## A hunt through point defects in crystals that contain sulfur for a target substitution energy

Here the goal is a substitution energy of 3.29 eV, to within 0.10 eV, and the candidates are 10 point defects in crystals that contain sulfur. Using LDA in GPAW 26.7.0, we calculate them one at a time. We can start from earlier results, which give the following values of change in volume per atom for the candidates.

```
candidate  crystal structure                                                               defect  change in volume (%)
SrLi2GeS4              I-42m  Sb-doped, +0.8% biaxial strain in the (001) plane, cell of 32 atoms                 1.424
W2Se3S                  P3m1                                           As-doped, cell of 24 atoms                -0.935
AgGaS2                 I-42d                                           Na-doped, cell of 32 atoms                 0.965
CuS2                    Pa-3                                           Br-doped, cell of 24 atoms                 1.886
IrSbS                 Pmn2_1                                           Se-doped, cell of 24 atoms                 1.029
ZnS                      R3m                                           Sb-doped, cell of 24 atoms                 3.058
ZrSO                   P2_13                                           Cl-doped, cell of 24 atoms                 4.857
ZnCd3S4                P-43m                                           In-doped, cell of 32 atoms                 1.208
Zn4SeS3                 P3m1                                           Cl-doped, cell of 32 atoms                 1.795
Cr2CdS4               spinel                                           Bi-doped, cell of 28 atoms                 2.081
```

Past results for point defects in crystals that contain sulfur point the way, since a larger change in volume per atom in these crystals has mostly come with a higher substitution energy.

1. The first candidate is Br-doped CuS2, with a substitution energy of 0.67 eV.
2. The result is below the target, so we turn to a crystal with a larger change in volume per atom, namely Cl-doped ZrSO (4.857 %), which gives 4.97 eV.
3. On a straight line through the last two results, the target falls at a change in volume per atom of about 3.696 %. So we try Sb-doped ZnS, the closest one left at 3.058 %, and get 3.26 eV.

This is the crystal we were looking for.